The lattice parameter c of YAlNi (P-62m) as a function of share of Ni replaced by Pd

For YAlNi (P-62m), we want the share of Ni replaced by Pd at which its lattice parameter c equals 4.031 Å within 0.009 Å. Runs with MACE-MPA-0 in MACE settle this. The settings available for the runs were 0, 33.3, 66.7 and 100 %, and no others.

The search begins at 0 %, with a result of 3.852 Å.

Because the starting setting was already at the edge of the range, a result that is too low leaves the search with only one direction to move in. Trying 33.3 % next gives 3.899 Å.

The last step went the right way but not far enough, so we go further, to 100 %. It gives 4.029 Å.

Since the result now agrees with the target within the tolerance, no further runs are needed.